## Which of the crystals that contain niobium has the wanted formation energy?

Our aim was to find a candidate among 11 crystals that contain niobium with a formation energy within 0.040 eV/atom of -0.465 eV/atom. The calculations were done one crystal at a time in SevenNet 0.13.0 with SevenNet-0.

For each candidate, the mean nearest-neighbour distance is known from previous calculations:

```
candidate     structure  mean nearest-neighbour distance (Å)
Nb3Al3C5       P6_3/mmc                                 2.08
Ta3Nb3As2P4        Pmm2                                 2.53
NbVSi4             C2/m                                 2.59
NbC           rock salt                                 2.25
TiNb3CN3            R3m                                 2.18
TaNb2C3            C2/m                                 2.24
K2Li8TaNbO10         P1                                 2.02
Ti2NbC3           P-3m1                                 2.19
Ta8Nb2Ge5          C2/m                                 2.70
Hf2TiNb2N5         Immm                                 2.19
Zr2Nb3N5           C2/m                                 2.22
```

For crystals that contain niobium, a larger mean nearest-neighbour distance usually goes along with a higher formation energy, based on earlier results. This helped us choose the next candidate. We started with K2Li8TaNbO10, which gives -2.262 eV/atom. The result is too low. Ta8Nb2Ge5, with a mean nearest-neighbour distance of 2.70 Å, is a candidate with a larger mean nearest-neighbour distance, and it gives -0.138 eV/atom. The linear estimate from the last two results is a mean nearest-neighbour distance of about 2.60 Å. We chose NbVSi4, the nearest of those left at 2.59 Å, and got -0.425 eV/atom. That is close enough, so this is the one.